We want the lattice parameter c of Na2Bi2SO3 (Imm2) to be 14.0777 Å, within 0.0400 Å, and vary the pressure to get there. The calculations use PBE in VASP. The available settings are 0, 1, 2 and 4 GPa. Runs at other values are not possible.

Starting at 0 GPa, the value comes out as 14.5536 Å.

So far the result is too high. From physics we know that pressure usually shortens the lattice parameters. Following that, the next run is at 2 GPa, which gives 14.0787 Å. That is close enough to the target 14.0777 Å, and the search ends after two runs.